Among 11 crystals of space group Pnma, a crystal with a minimum direct gap of 5.800 eV, within 0.200 eV, was sought by calculating the minimum direct gap of one candidate after another with PBE+D3(BJ) in VASP. Earlier calculations give the formation energy for each candidate, as shown below.

```
candidate  formation energy (eV/atom)
BiSBr                          −0.735
CuSbTe2                        −0.016
BiSeBr                         −0.663
BaCl2                          −2.720
BiSbSe3                        −0.326
CuSbSe2                        −0.179
HgO                            −0.333
SbSI                           −0.542
CuSbS2                         −0.333
YCuS2                          −1.431
AlHO2                          −2.379
```

For crystals of space group Pnma, earlier calculations indicate that the minimum direct gap is mostly smaller where the formation energy is higher. The search made use of this. The first candidate is BiSeBr, whose minimum direct gap comes out as 1.609 eV. Too low a value calls for a lower formation energy, so AlHO2, with −2.379 eV/atom, follows and gives 5.879 eV. Its result meets the target of 5.800 eV within the tolerance, which identifies it as the crystal sought.